We have 8 crystals that contain rhodium. We want one with a band gap of 3.3 eV, give or take 0.1 eV. Each candidate is calculated separately with HSE06@PBE in GPAW. All structures had been relaxed in advance. That relaxation used r2SCAN, a different method. The mean atomic mass does not need to be calculated. The table below gives it for every candidate.

```
candidate  structure  mean atomic mass (u)
TaRhO4        I4_1md                    58
NaRhO2          R-3m                    39
NbRhO4        I4_1md                    43
ZnRh2O4       spinel                    48
CdRh2O4       spinel                    55
LiRhO2          R-3m                    35
MgRh2O4       spinel                    42
ZnCdRh4O8      F-43m                    51
```

Here is a useful pattern from earlier results. Among crystals that contain rhodium, the band gap is mostly smaller when the mean atomic mass is higher. This guides the search. The search starts at NaRhO2. There the band gap is 3.1 eV. The result is below what we want. We turn to LiRhO2, which has a lower mean atomic mass of 35 u. Its calculation gives 3.3 eV. So this crystal matches the target of 3.3 eV. We can stop the search now.